### Tuning the volume per atom of TaNb2N3 (Immm) by pressure

Target: volume per atom of TaNb2N3 (Immm) equal to 10.563 Å³, within 0.010 Å³. The pressure needed is found from r2SCAN calculations in VASP 6.6.1. Runs are possible only at the following settings: 0, 2, 4 and 6 GPa.

Starting at 0 GPa, a value of 10.758 Å³ is found. Because pressure lowers the volume per atom, and the value obtained so far is too high, the search was moved to 2 GPa. This run gave 10.688 Å³.

The last two runs, joined by a straight line, put the target near 5.6 GPa. At 6 GPa, the nearest available setting, 10.562 Å³ is obtained. This meets the target of 10.563 Å³ within the tolerance. No further runs were made.

A record of all runs, in chronological order, is given below.

```
pressure (GPa)	volume per atom (Å³)
0	10.758
2	10.688
6	10.562
```